## Finding the pressure that gives NiSi2 (fluorite) a chosen mean nearest-neighbour distance

The question here is at which pressure the mean nearest-neighbour distance of NiSi2 (fluorite) reaches 2.321 Å, within 0.001 Å. We answer it with r2SCAN calculations in GPAW. The available settings are limited to 0, 1.5, 3 and 4.5 GPa.

We start at 0 GPa and get 2.337 Å. Our current value is too high, and pressure usually brings the atoms closer together. The search therefore moves to 1.5 GPa, which gives 2.330 Å. From a straight line through the previous two runs, the estimate is about 3.4 GPa. The next run is at 3 GPa, as near to it as we can get, giving 2.323 Å. We are heading in the right direction, just not far enough yet. At 4.5 GPa the result is 2.317 Å. The target of 2.321 Å sits between the results for 3 GPa and 4.5 GPa, two neighbouring settings, but neither comes within the tolerance. The search therefore ends with no setting found. The closer result belongs to 3 GPa at 2.323 Å, and a straight line between the two gives about 3.5 GPa as the point where the target would be met.

The table below lists all the runs described above, in the order in which they were made.

| pressure (GPa) | mean nearest-neighbour distance (Å) |
|---|---|
| 0 | 2.337 |
| 1.5 | 2.330 |
| 3 | 2.323 |
| 4.5 | 2.317 |